**Reaching a set film height in InGeBiTe4 (single layer) by varying the biaxial strain in its plane**

Goal: find the biaxial strain in its plane at which InGeBiTe4 (single layer) has a film height of 10.686 Å (±0.010 Å). All runs used PBE in the unnamed plane-wave code. Runs are only available at -1, -0.5, 0, +0.5 and +1 %.

First run at 0 %, result 10.737 Å.

That is too high, and one run doesn't tell which way to go, so I tried -0.5 %: 10.789 Å.

Drawing a straight line through the last two results gives about +0.49 %. At +0.5 %, the closest setting, the result is 10.685 Å.

That is within the tolerance, so the search stops here.